For TiAs (P6_3/mmc), we look for the biaxial strain in the (0001) plane that brings the in-plane stress to 3.2 GPa, allowing a tolerance of 0.4 GPa. Each run is a calculation with PBE in VASP 6.6.1. We should keep in mind that runs can only be made at the following settings: -2, -1, +1 and +2 %.

Starting at +1 %, we find 1.7 GPa. The value so far is too low. Since more stretching needs more tensile stress, the next setting should lie on the side this indicates, and so we take +2 %, which gives 3.4 GPa. That meets the tolerance, and we can stop after two runs. For exactly 3.2 GPa, interpolation between the runs gives a setting of about +1.88 %.